## Biaxial strain in the (0001) plane needed for a target maximum zone-centre phonon frequency without LO shift of Si3Ge (R3m)

Aim: find the biaxial strain in the (0001) plane at which the maximum zone-centre phonon frequency without LO shift of Si3Ge (R3m) reaches 506.8 cm⁻¹, within 2.0 cm⁻¹. Calculations with Tersoff in LAMMPS answer this. Calculations can be done at -2, -1, 0, +1 and +2 % and at no other setting.

The search starts at 0 %. The result is 517.7 cm⁻¹. The result lies above the target. A second run at -2 % is needed to find the direction. It gives 542.1 cm⁻¹.

A straight line through the last two runs reaches the target at about +0.9 %. The nearest available setting is +1 %. It gives 505.5 cm⁻¹. This is within the tolerance. The search ends.